## On locating a prescribed Fermi velocity among crystals that contain iridium

The following question is considered: which of 12 crystals that contain iridium has a Fermi velocity of 5.1 ×10⁵ m/s, within 0.2 ×10⁵ m/s? The Fermi velocity is obtained with PBEsol in FLEUR MaX-R8.1, one candidate after another. The crystal structures had been relaxed beforehand with PBE. The candidates are listed below together with their mean atomic mass, which is already known.

```
candidate     structure  mean atomic mass (u)
NbIr3        Cu3Au type                 167.4
FeIr3        Cu3Au type                 158.1
ZrIr          CsCl type                 141.7
TiAlIr2          P4/mmm                 114.8
PtIrSi     half-Heusler                 138.5
Co2IrRu            C2/m                 102.8
Co3Ir             P-6m2                  92.3
AlPtIr             P3m1                 138.1
PdIr2            I4/mmm                 163.6
TaIr3        Cu3Au type                 189.4
AlIr          CsCl type                 109.6
Fe2PdIr          P4/mmm                 102.6
```

The selection makes use of the observation, from earlier results for crystals that contain iridium, that a higher mean atomic mass is mostly accompanied by a higher Fermi velocity. As the first candidate, Co3Ir is taken. Its Fermi velocity comes out as 2.7 ×10⁵ m/s. The value is too low. The next candidate is therefore AlPtIr, whose mean atomic mass is higher, at 138.1 u, and for which 7.0 ×10⁵ m/s is obtained. A linear estimate from the last two results puts the target at a mean atomic mass of about 117.9 u. The closest remaining candidate is TiAlIr2 (114.8 u), for which 5.1 ×10⁵ m/s is obtained. Since this value lies within the tolerance, the crystal is identified as the one that was sought, three runs having been made in all.